It is to be determined at which number of layers the band gap of GeSe (Pnma) reaches 0.82 eV, within 0.01 eV. This is answered by calculations with LDA in GPAW 26.7.0. Prior to these calculations, all structures were relaxed with rev-vdW-DF2. The available settings are limited to 1, 2, 3 and 4 layers, and no runs are possible at other values.

A first calculation at 3 layers yields 0.87 eV. As the value exceeds the target and the direction of change is not yet known, a further run at 4 layers is carried out. It yields 0.82 eV. The target is thereby met within the tolerance, so no further runs are made.